**Tuning the entropy at 298 K of HfN (rock salt) by share of Hf replaced by Sc**

This section determines, by PBEsol calculations in VASP, the share of Hf replaced by Sc that brings the entropy at 298 K of HfN (rock salt) to 19.2 J/(K·mol of atoms) within 0.4 J/(K·mol of atoms). Runs can be performed at 0, 25, 50, 75 and 100 %, and at no other setting.

Starting at 75 %, the result is 15.8 J/(K·mol of atoms). This is too low. A single run does not show the direction of change, so a second run is made at 50 %, giving 17.4 J/(K·mol of atoms).

From the last two runs a linear estimate gives about 22 %, so the next run is at 25 %, the nearest setting to it. It returns 19.4 J/(K·mol of atoms). The tolerance is met, and no further runs are needed. The search took three runs.